The candidates are 11 crystals that contain chlorine. The goal is a band gap of 3.96 eV, within 0.10 eV. Each candidate is calculated separately with B3LYP in VASP 6.6.1. Before these calculations, the structures had been relaxed with PBEsol.

The search uses the known mean atomic mass of each candidate, given below.

| candidate | structure | mean atomic mass (u) |
|---|---|---|
| CsZnCl3 | R-3m | 61 |
| CsRbScTlCl6 | F-43m | 68 |
| Rb2CdICl3 | Immm | 74 |
| Cs2ScCuCl6 | P-3m1 | 59 |
| RbLiBrCl | R3m | 52 |
| SrClF | P4/nmm | 47 |
| Rb2CdI2Cl2 | I4/mmm | 87 |
| Rb2CdI3Cl | Immm | 100 |
| Cs2AgAuCl6 | I4/mmm | 78 |
| Cs2NaSbCl6 | Fm-3m | 62 |
| Rb2CdCl4 | I4/mmm | 61 |

The choice of candidates is guided by earlier results for crystals that contain chlorine. In these, the band gap is mostly smaller when the mean atomic mass is higher.

The search starts with Rb2CdCl4. The result is 4.90 eV.

Since the value is too high, the next crystal needs a higher mean atomic mass. CsRbScTlCl6 has a mean atomic mass of 68 u. Its calculated value is 4.82 eV.

This result is too high. The next candidate therefore has a higher mean atomic mass. It is Cs2AgAuCl6, with a mean atomic mass of 78 u. Its result is 1.47 eV.

Fitting a straight line to the last two results gives a mean atomic mass of about 71 u. Of the candidates left, Rb2CdICl3 is closest, with 74 u. It yields 3.91 eV.

Its result matches the target of 3.96 eV within the tolerance. This crystal is the one sought.